This section searches 9 films with (100) faces for an ionisation energy of 4.46 eV within 0.10 eV. Each candidate is calculated in turn with PBEsol+D3(BJ) in SIESTA.

For each candidate, the mean nearest-neighbour distance is already known from earlier calculations:

```
candidate         crystal structure                    film  mean nearest-neighbour distance (Å)
In2PBr(100)                  Pmn2_1                   8.3 Å                                 2.61
ZnHgF4(100)                    Cmmm                  10.5 Å                                 2.08
AlIn2Sb3(100)                 I-4m2                   9.2 Å                                 2.74
Si3GeO8(100)                   Cmmm                   9.1 Å                                 1.75
Cd2TeSe(100)                 Pmn2_1                   6.7 Å                                 2.66
LaGaO3(100)                       –   8 Å, O at the surface                                 2.03
La3Ga3Se2O7(100)                  –  8 Å, Se at the surface                                 2.11
La3Ga3S2O7(100)                   –   8 Å, S at the surface                                 2.09
Zn3SeS2(100)                   Imm2                   9.6 Å                                 2.31
```

The choice follows a trend from earlier results for films with (100) faces: where the mean nearest-neighbour distance is larger, the ionisation energy is mostly lower. We begin with La3Ga3S2O7(100), which gives 6.35 eV. To bring the result down, we take a crystal with a larger mean nearest-neighbour distance, namely Cd2TeSe(100) at 2.66 Å. Its result is 5.64 eV. Since the result is too high, the next candidate has a larger mean nearest-neighbour distance. We choose AlIn2Sb3(100) (2.74 Å) and obtain 4.51 eV. The value lies within the tolerance, so this is the crystal in question and no further candidates need checking.